# Search among crystals of space group P3m1 that contain sulfur for a specified elastic constant C13

Using UPET 0.3.1 with PET-OMat-S, the elastic constant C13 is calculated for candidates from 13 crystals of space group P3m1 that contain sulfur, one at a time, until one reaches 25 GPa within 1 GPa.

Earlier calculations give the following values of volume per atom for the candidates.

| candidate | volume per atom (Å³) |
|---|---|
| Hg3Te2S | 33.55 |
| MgZn2CdS4 | 22.37 |
| ZnCuS2 | 18.93 |
| MgCdS2 | 24.61 |
| Zn4Se3S | 22.76 |
| In2CS | 21.45 |
| Cd3TeS2 | 29.33 |
| Cu6Te2SeS3 | 20.35 |
| Hg4Se3S | 29.87 |
| Mg2Cd4Se3S3 | 26.97 |
| Mg2Cd2HgS5 | 25.09 |
| Sc2CS | 20.13 |
| CdHgTeS | 31.56 |

The choice is guided by earlier results for crystals of space group P3m1 that contain sulfur, in which a larger volume per atom usually accompanies a lower elastic constant C13. Starting with Cu6Te2SeS3 gives an elastic constant C13 of 60 GPa. Since the result is above the target, Hg3Te2S is chosen next for its larger volume per atom of 33.55 Å³. Its result is 25 GPa. This meets the target of 25 GPa to within tolerance, and the search among the crystals ends.